Target: mean nearest-neighbour distance of Sn4TeSe2S (Pmmm) equal to 2.993 Å within 0.001 Å, varying shear strain between [001] and [010]. Method rev-vdW-DF2, code CP2K 2026.2. The setting can only take the values 0, +2.25, +4.5 and +6.75 %.

At +2.25 % the result is 3.011 Å. The value is above target. To find the direction, a second run at +6.75 % gives 2.993 Å. That is within the tolerance of the target, so the search stops here after two runs.